Which of 14 crystals that contain scandium has a mean nearest-neighbour distance of 2.145 Å, within 0.030 Å? I calculated the mean nearest-neighbour distance with PW91 in VASP 6.6.1, one candidate at a time.

Below, each candidate is listed with its known mean atomic mass.

```
candidate      structure  mean atomic mass (u)
MgSc2O4           spinel                  25.5
ScTaO4             P-4m2                  48.3
LaLuYScO6             R3                  54.4
Sc2PdPtSb2         P-4m2                 105.8
Ca2ScNbO6         P4/mmm                  31.4
Mg2ScNbO6         P4/mmm                  28.2
Cs2Sc2SO3           R-3m                  54.5
Ba2ScNbO6         P4/mmm                  50.9
ScTe           NiAs type                  86.3
ScAl3N4            Pm-3m                  22.7
ScInN2            P4/mmm                  46.9
ScPdSb      half-Heusler                  91.0
Sr2ScNbO6         P4/mmm                  40.9
KScHf2O6            Amm2                  53.7
```

For crystals that contain scandium, earlier results indicate that a higher mean atomic mass mostly goes with a larger mean nearest-neighbour distance, and I chose the candidates with this in mind. A first run for ScTe gives 2.955 Å. The result lies above the target, so the next candidate was ScAl3N4, with a lower mean atomic mass of 22.7 u. Its result is 2.109 Å. A straight line through the last two results puts the target at a mean atomic mass of about 25.4 u. Of the remaining candidates, MgSc2O4 comes closest (25.5 u), and it gives 2.066 Å. Here the result for MgSc2O4 went against the rule of thumb, away from the target. Since the mean atomic mass does not settle it, the search continues. Since the result is too low, the next candidate has a higher mean atomic mass. I chose Ca2ScNbO6 (31.4 u), which gives 2.129 Å. This crystal is the one I was looking for.